### Band gap across a set of crystals of space group P2_1/m

Which of 11 crystals of space group P2_1/m has a band gap of 5.024 eV, within 0.100 eV? The band gap is calculated with rVV10 in VASP 6.6.1, one candidate at a time. The table below gives the known mean atomic mass of every candidate.

```
candidate  mean atomic mass (u)
GeSnSe2                      87
ZrSe3                        82
GeH9C3Cl                     11
WSnTeS3                      88
Sn2Te                       122
TiS3                         36
ZnSnO2                       54
WMoO6                        47
PbSeO3                       67
GePbSe2                     109
Ge2TeS                       76
```

The choice is guided by earlier results for crystals of space group P2_1/m, in which a higher mean atomic mass mostly coincides with a smaller band gap.

We start with PbSeO3, which gives 2.712 eV. Below the target, the search moves to a lower mean atomic mass and takes TiS3 (36 u). This gives 0.315 eV. The result for TiS3 moved away from the target, against the rule of thumb, so the mean atomic mass is not all that counts. The search continues. Being below the target, this calls for a lower mean atomic mass. GeH9C3Cl, at 11 u, gives 5.088 eV. This result lies within the tolerance, so this crystal is the one looked for.